We search 15 films that contain nitrogen for one with an ionisation energy of 6.5 eV to within 0.1 eV. Candidates are calculated one after another using PBEsol in GPAW.

Values of the mean nearest-neighbour distance are already available for all candidates from earlier calculations and are summarized in the following table.

```json
[
  {"candidate": "BaCSNCl(010)", "crystal structure": "P2_1/m", "film": "4.6 Å", "mean nearest-neighbour distance (Å)": 1.9407},
  {"candidate": "Ca2BrN(11-20)", "crystal structure": "R-3m", "film": "7.3 Å", "mean nearest-neighbour distance (Å)": 2.4384},
  {"candidate": "B2PN(11-20)", "crystal structure": "R3m", "film": "5.8 Å", "mean nearest-neighbour distance (Å)": 1.5727},
  {"candidate": "Sc5AlN6(10-10)", "crystal structure": "P31m", "film": "5.4 Å", "mean nearest-neighbour distance (Å)": 2.0137},
  {"candidate": "TiSiN2O(010)", "crystal structure": "Cc", "film": "11.6 Å", "mean nearest-neighbour distance (Å)": 1.7046},
  {"candidate": "Sc2Al3InN6(10-10)", "crystal structure": "P31m", "film": "4.9 Å", "mean nearest-neighbour distance (Å)": 1.9023},
  {"candidate": "ZnSiN2(11-20)", "crystal structure": "R-3m", "film": "8.5 Å", "mean nearest-neighbour distance (Å)": 1.8471},
  {"candidate": "KCSN(010)", "crystal structure": "Pbcm", "film": "16.4 Å", "mean nearest-neighbour distance (Å)": 1.7180},
  {"candidate": "ZrSiN2F2(010)", "crystal structure": "Fdd2", "film": "4.9 Å", "mean nearest-neighbour distance (Å)": 1.7451},
  {"candidate": "NaNO2(100)", "crystal structure": "Imm2", "film": "3.5 Å", "mean nearest-neighbour distance (Å)": 1.5182},
  {"candidate": "AlBN2(010)", "crystal structure": "Pmc2_1", "film": "10.0 Å", "mean nearest-neighbour distance (Å)": 1.6566},
  {"candidate": "Al2PN(11-20)", "crystal structure": "P3m1", "film": "3.5 Å", "mean nearest-neighbour distance (Å)": 1.9151},
  {"candidate": "CsLaCdN2(100)", "crystal structure": "Cmc2_1", "film": "3.7 Å", "mean nearest-neighbour distance (Å)": 2.2542},
  {"candidate": "BN(11-20)", "crystal structure": "wurtzite", "film": "8.9 Å", "mean nearest-neighbour distance (Å)": 1.5062},
  {"candidate": "SiN2(001)", "crystal structure": "Pa-3", "film": "11.1 Å", "mean nearest-neighbour distance (Å)": 1.5940}
]
```

In films that contain nitrogen, as earlier results show, those with a larger mean nearest-neighbour distance mostly have a lower ionisation energy. The search is directed accordingly. Starting with TiSiN2O(010), we obtain an ionisation energy of 5.2 eV. This is too low, so a crystal with a smaller mean nearest-neighbour distance comes next: BN(11-20), whose mean nearest-neighbour distance is 1.5062 Å. It gives 6.6 eV. This crystal is therefore the one that was sought, and the search ends after two runs.